Calculations with LDA in Quantum ESPRESSO 7.5 are used to identify the strain along [010] under uniaxial stress that brings the Fermi velocity of FeNiPdPt (Pmmm) to 2.970 ×10⁵ m/s, within 0.007 ×10⁵ m/s. The calculations rest on crystal structures obtained beforehand by relaxation with PBEsol. The set of permitted settings comprises -1, 0, +1 and +2 % and nothing beyond these.

The first run, at 0 %, gives 3.012 ×10⁵ m/s.
As the value is too high and the direction of change is not yet known, a second run at +2 % is performed, with a result of 2.951 ×10⁵ m/s.
The last two runs, joined by a straight line, indicate the target at roughly +1.4 %. The closest setting that can be used is +1 %, where the result is 2.984 ×10⁵ m/s.
Between the neighbouring settings +1 % and +2 % the computed value passes through the target of 2.970 ×10⁵ m/s, but neither calculation comes within the tolerance. The best available result is that of +1 %, at 2.984 ×10⁵ m/s, while a linear estimate between the two places the target near +1.4 %.